# Search over biaxial strain in its plane for a target electron affinity in MoS2 (single layer)

For MoS2 (single layer), we look for the biaxial strain in its plane that gives an electron affinity of 4.425 eV within 0.030 eV, using PBE calculations in VASP. Runs are possible only at 0, +1, +2 and +4 %, and the search therefore stays within this set.

Starting at 0 %, we find 4.248 eV.

The first run uses the outermost setting and returns a value that is too low, so every remaining candidate lies on one side of it. The next run uses +2 % and gives 4.565 eV.

A straight line through the two latest runs points to about +1.1 %. The closest available setting, +1 %, returns 4.409 eV.

This lies within the tolerance, and the search ends after three runs.